### Searching crystals of three elements for a target effective hole mass

Which of 12 crystals of three elements has an effective hole mass of 0.42 mₑ, within 0.02 mₑ? The effective hole mass is calculated for one candidate at a time with PBE in FLEUR. The geometries come from an earlier relaxation with PBEsol. Previous calculations supply the following values of band gap:

| candidate | band gap (eV) |
|---|---|
| AlInS3 (P6_3/mmc) | 1.206 |
| LiBiO2 (I4_1/amd) | 0.459 |
| Al2AsP (R3m) | 1.378 |
| TiSi2C3 (I-4m2) | 0.849 |
| Hf2SN2 (P6_3/mmc) | 0.889 |
| SrGa2As2 (P2_1/c) | 1.014 |
| AlInO3 (P6_3/mmc) | 2.377 |
| CaPbO2 (P-6m2) | 1.482 |
| SnTeO4 (Cmmm) | 0.633 |
| Sc3Al2N5 (Immm) | 0.600 |
| AlGa2N3 (I-4m2) | 2.451 |
| SrZn2P2 (P-3m1) | 0.810 |

Within crystals of three elements, earlier results link a larger band gap to a larger effective hole mass in most cases. This points the search to the next candidate.

The first candidate is SnTeO4, with an effective hole mass of 0.61 mₑ. This is too high, so a crystal with a smaller band gap is next: LiBiO2, with 0.459 eV. It gives 0.16 mₑ. The last two results, joined by a straight line, reach the target at a band gap of about 0.560 eV. Next comes Sc3Al2N5, the closest left at 0.600 eV, which gives 0.41 mₑ. The search stops here, since this crystal meets the requirement. It took three runs.